This entry records the search for a crystal, among 13 crystals of space group Cm that contain phosphorus, with a volume per atom of 14.1 Å³, within 0.4 Å³. The volume per atom is calculated with PBE in VASP, one candidate at a time. The mean atomic mass of each candidate is already known and is listed below.

```
candidate    mean atomic mass (u)
Ga3As2P                     65.00
In3P2                       81.28
AlB3P4                      22.91
AlGa2InB4P8                 35.77
InP                         72.90
AlGa2P3                     43.23
GaP                         50.35
Al3TlP4                     51.15
Ga4AsP3                     55.84
Ga2PN                       46.11
Ga3InP4                     55.99
Al2BP3                      26.28
Ga5As2P3                    59.14
```

The search is guided by earlier results for crystals of space group Cm that contain phosphorus: in these, a higher mean atomic mass is mostly accompanied by a larger volume per atom.

The search begins with In3P2, for which the calculated volume per atom is 26.0 Å³. Too high, so AlB3P4 is tried next, with a lower mean atomic mass of 22.91 u. Its result is 13.8 Å³. The result is within the tolerance, and the search ends with this crystal.